**Finding a wanted density of states near the Fermi level among crystals of space group R3m**

Target: a density of states near the Fermi level of 0.77 states/eV per atom, within 0.03 states/eV per atom. The candidates are 11 crystals of space group R3m. Their density of states near the Fermi level is calculated one by one with LDA in VASP 6.6.1.

Earlier calculations give the volume per atom of each candidate. The table lists them.

```
candidate    volume per atom (Å³)
TaVSiC                      12.43
Al2In2Sb3N                  25.98
TaMoSiC                     13.14
Li5InTl                     16.91
AgAuSeS                     22.60
Hg2TeS                      29.09
Co3Cu3Sn2                   13.89
Al4SnC2                     15.02
Cu3AsSe3S                   19.68
Al2In2Sb3As                 29.52
Co3Pd3Sn2                   13.99
```

The candidates are crystals of space group R3m. For such crystals of space group R3m, earlier results link a larger volume per atom with a lower density of states near the Fermi level in most cases. The choice relies on this link.

The search starts with Li5InTl. The result is 0.33 states/eV per atom. Too low. The next pick is TaVSiC, whose volume per atom is smaller, at 12.43 Å³. The result is 0.87 states/eV per atom. Drawn straight through the last two results, the line meets the target near 13.26 Å³ in volume per atom. TaMoSiC comes nearest of the rest, at 13.14 Å³. The value is 0.78 states/eV per atom. This crystal is the one sought. The search ends.